Our aim was to tune the biaxial strain in the (001) plane until the volume per atom of AlGaO3 (Cm) came within 0.020 Å³ of 9.938 Å³. All runs were done in SevenNet 0.13.0 with SevenNet-0+D3(BJ). The runs were limited to -3, -2, -1 and 0 %, so no other settings were available to us.

At 0 %, the result is 10.069 Å³.

Since stretching a crystal usually gives it more volume and our value was too high, it made sense to try −1 % next. That run gave 9.933 Å³.

This is close enough to 9.938 Å³, and we are done after two runs.

To hit 9.938 Å³ exactly, interpolation between the runs suggests a setting of about −0.96 %.